The question addressed here is what biaxial strain in the (0001) plane gives AlN (wurtzite) an elastic constant C11 of 344 GPa, within 3 GPa. It is answered by a sequence of PBEsol calculations in Quantum ESPRESSO. Calculations are available only at the following settings: -1, 0, +1 and +2 %.

The first run, at 0 %, gives 380 GPa.

The result lies above the target. To establish the direction of the trend, a second run is performed at +2 %, with the result 345 GPa.

The deviation from the target is within the tolerance, and the search stops here.